Matching a chosen effective electron mass within crystals of four elements

We are looking for a crystal with an effective electron mass of 0.9 mₑ, give or take 0.1 mₑ, among 10 crystals of four elements. Each candidate is calculated in turn with r2SCAN, using VASP 6.6.1. Values of minimum direct gap already calculated for the candidates:

```
candidate   structure  minimum direct gap (eV)
ZnPb3Se2S2         Cm                      1.7
TiSn3Se2S6         C2                      0.5
Ca2ZnMoO6        I4/m                      2.5
ZrSiGe2O6        Pmm2                      2.7
HfSi2SnO8          P2                      4.3
Ba3Ti2SnO9       Amm2                      3.2
KLaSn2O6        I-42m                      2.4
CdCu2SnS4       I-42m                      0.3
CsRbTl2Cl6      F-43m                      1.8
Sr2TiPbO6       Fm-3m                      2.4
```

Earlier results for crystals of four elements show that those with a larger minimum direct gap mostly have a larger effective electron mass, which guides the choice here.

The calculation for ZnPb3Se2S2, the first candidate, gives 0.4 mₑ.

Since that is too low, ZrSiGe2O6 is run next for its larger minimum direct gap (2.7 eV). It gives 0.4 mₑ.

Too low. Moving to a larger minimum direct gap, we try Ba3Ti2SnO9 (3.2 eV), which gives 0.9 mₑ.

This is the crystal we were looking for, so the search stops here.